This search looks through 12 crystals that contain aluminium for a minimum direct gap of 3.5 eV, within 0.2 eV. I ran HSE06 calculations in the unnamed code for one candidate after another. Structural relaxation was done separately, with r2SCAN, before these runs. Below, each candidate is shown with its mean atomic mass, known in advance.

```
candidate   structure  mean atomic mass (u)
CaAlNO         Pmc2_1                    24
AlGa7N8            Cm                    39
LaScAl2O6         R32                    33
InAlN2          P-4m2                    42
ZnAlSbTe          R3m                    85
Al3InBAs5         R3m                    58
LiAlTe2         I-42d                    72
AlGa3As2P2        R3m                    56
GaAlN2            R3m                    31
AlP          wurtzite                    29
AlGa3InAs5        R3m                    73
AlN          wurtzite                    20
```

I guide the choice by a trend seen in earlier results for crystals that contain aluminium: those with a higher mean atomic mass mostly have a smaller minimum direct gap.

1. I started with AlGa3As2P2 and obtained 2.0 eV.
2. Since the value falls short of the target, I took AlGa7N8, whose mean atomic mass is lower at 39 u. The result was 3.5 eV.

This crystal is the one I was looking for.